Which of these 12 films that contain titanium has a work function of 4.384 eV? We accept anything within 0.080 eV and check candidates one by one with PBEsol calculations in VASP. From earlier calculations, we already know the mean nearest-neighbour distance of each candidate:

| candidate | crystal structure | film | mean nearest-neighbour distance (Å) |
|---|---|---|---|
| TiPdSi2(100) | Pmn2_1 | 9.8 Å | 2.486 |
| TiMo(010) | Cmmm | 13.9 Å | 2.641 |
| Ti3CN2(001) | I4/mmm | 6.4 Å | 2.067 |
| TiNiSn(110) | half-Heusler | 8.3 Å | 2.444 |
| Ti2CN(10-10) | R-3m | 5.2 Å | 1.945 |
| TiCuRu(001) | – | 9 Å, Ru at the surface | 2.487 |
| ZrHfTi2N4(100) | I4/mmm | 4.4 Å | 2.110 |
| Ti3O2(10-11) | R-3c | 6.3 Å | 1.984 |
| LuTiN2(110) | P4/mmm | 8.9 Å | 2.134 |
| TiN(110) | rock salt | 7.4 Å | 2.011 |
| HfTiCN(11-20) | R3m | 7.8 Å | 2.087 |
| Ti2Pd3Pt3(111) | – | 9 Å, Pd at the surface | 2.605 |

To choose the next candidate, we lean on earlier results for films that contain titanium, which show that those with a larger mean nearest-neighbour distance mostly have a larger work function. We begin with Ti3CN2(001). The calculation gives 2.984 eV. As the result falls short of the target, TiPdSi2(100), with a larger mean nearest-neighbour distance of 2.486 Å, is calculated next and gives 4.368 eV. This is the one, so we stop the search here.